# The biaxial strain in the (100) plane at which ScPb2SbO6 (P4/mmm) attains a prescribed density

The density of ScPb2SbO6 (P4/mmm) is to be brought to 8.283 g/cm³, within 0.020 g/cm³, by choosing the biaxial strain in the (100) plane. Calculations use r2SCAN in the unnamed code. Only the settings 0, +1.2, +2.4 and +3.6 % are available for calculation.

Run 1 is at 0 % and gives 8.405 g/cm³. The search has so far given a value that is too high. We used the fact that stretching a crystal usually lowers its density to choose the next setting. That setting is +2.4 %. The result is 8.156 g/cm³. A straight line through the last two runs reaches the target at about +1.2 %. The nearest available setting is +1.2 %, which gives 8.280 g/cm³. This result matches the target of 8.283 g/cm³ within the tolerance. The search ends here, after three runs.